This section searches 12 crystals that contain copper for a crystal with an elastic constant C12 of 143 GPa, allowing a deviation of 4 GPa. Calculations with PBEsol in VASP 6.6.1 are carried out for one candidate after another. The following table summarizes the volume per atom of the candidates, as obtained in earlier calculations.

```
candidate	volume per atom (Å³)
In2CuAsTe2 (I-4m2)	29.2
Sr2NiCuP2 (P-6m2)	19.8
InCuGe (half-Heusler)	19.6
Sc2CuAgS4 (I-42m)	21.6
ZrCu (CsCl type)	16.8
InCu4Au (F-43m)	13.8
Cu2SnBi (P-6m2)	19.7
CuAgCl2 (P-4m2)	21.6
NbAlCoCu (P4mm)	13.0
ZrZnCu2 (Heusler)	14.4
Ta2Cu (P4/mmm)	17.5
Sc2CuAgO4 (P-6m2)	13.1
```

For crystals that contain copper, earlier results show a general trend: where the volume per atom is larger, the elastic constant C12 is mostly lower. This trend guides the choice.

The first calculation is made for ZrZnCu2 and yields 120 GPa. Since the result is below the target, a crystal with a smaller volume per atom is chosen next. This is Sc2CuAgO4, whose volume per atom is 13.1 Å³, and its result is 70 GPa. The result for Sc2CuAgO4 moved away from the target, against the rule of thumb, so the volume per atom is not the only factor that matters. The search continues. Since the result is below the target, a crystal with a smaller volume per atom is chosen next. This is NbAlCoCu, whose volume per atom is 13.0 Å³, and its result is 144 GPa. That result is within the tolerance, so this is the crystal that was sought.